### A crystal with a wanted electron affinity among films with (001) faces

Among 8 films with (001) faces, we search for one with an electron affinity of 1.462 eV within 0.100 eV, calculating each candidate separately with rev-vdW-DF2 in CP2K. Structural relaxation was not part of these runs: it had been done before with PBEsol. The band gap of each candidate is known from earlier calculations and is listed in the table below.

| candidate | crystal structure | film | band gap (eV) |
|---|---|---|---|
| BaO(001) | rock salt | 16.8 Å | 1.905 |
| Sc4InN5(001) | I4/m | 4.5 Å | 1.503 |
| ScAlN2(001) | I4_1/amd | 8.4 Å | 1.350 |
| SiO2(001) | P4_12_12 | 5.3 Å | 3.645 |
| TaNO(001) | C2/m | 12.8 Å | 1.690 |
| TaInSe2S2(001) | P2_1/c | 12.7 Å | 0.272 |
| LiAgF4(001) | P2_1/c | 8.1 Å | 1.155 |
| GaInO3(001) | C2/m | 17.7 Å | 0.571 |

Since earlier results for films with (001) faces show that a larger band gap mostly comes with a smaller electron affinity, the band gap serves as a guide. For ScAlN2(001), the first candidate, the result is 2.674 eV. To bring the result down, the search picks a crystal with a larger band gap: BaO(001) (1.905 eV). It gives 1.458 eV. This is the crystal we were looking for, so the search ends.